We now ask which of 10 films that contain indium has a band gap of 0.468 eV, within 0.050 eV. The band gap is calculated with LDA in the unnamed plane-wave code, one candidate at a time. Earlier calculations provide the mean nearest-neighbour distance of every candidate, which we collect here.

| candidate | crystal structure | film | mean nearest-neighbour distance (Å) |
|---|---|---|---|
| InCuPI(11-20) | R3m | 18.6 Å | 2.354 |
| YSc2In2N5(010) | Imm2 | 4.6 Å | 2.212 |
| InGaZnO4(11-20) | R3m | 6.6 Å | 1.912 |
| Mg2Al3In(11-20) | – | 9 Å, In at the surface | 2.832 |
| In2S3(11-20) | R-3 | 12.9 Å | 2.477 |
| In3Sb2N(110) | – | 14 Å, N at the surface | 2.492 |
| Al2InBSb4(11-20) | R3m | 4.2 Å | 2.456 |
| InMo3Se3(0001) | P6_3/m | 8.9 Å | 2.597 |
| GaIn3Te4(100) | I-42m | 8.2 Å | 2.814 |
| InSb(110) | – | 14 Å, Sb at the surface | 2.783 |

For films that contain indium, earlier results suggest a simple trend: the mean nearest-neighbour distance and the band gap tend to move in opposite directions, so a larger mean nearest-neighbour distance mostly means a smaller band gap. We let this trend guide the search.

We start the search with GaIn3Te4(100) and obtain 0.362 eV.

The result is below the target. We therefore choose a candidate with a smaller mean nearest-neighbour distance, namely InSb(110) at 2.783 Å, and obtain 0.500 eV.

With 0.500 eV, InSb(110) meets the target of 0.468 eV. In total, two runs were needed.